**Finding the biaxial strain in the (001) plane at which CrPbO4 (Cmmm) reaches a set strain normal to the plane**

I want the biaxial strain in the (001) plane that brings the strain normal to the plane of CrPbO4 (Cmmm) to 0.850 %, within 0.080 %, and I find it through PBEsol calculations in VASP 6.6.1. In this workflow I am limited to the settings -1, -0.5, +0.5 and +1 %.

At +0.5 %, the first calculation yields -0.370 %.

So far the result has been too low. A crystal that is stretched in a plane usually gets thinner across it, which is why I chose -1 % for the next run. The result was 0.798 %. That is within the tolerance, so the search stops here.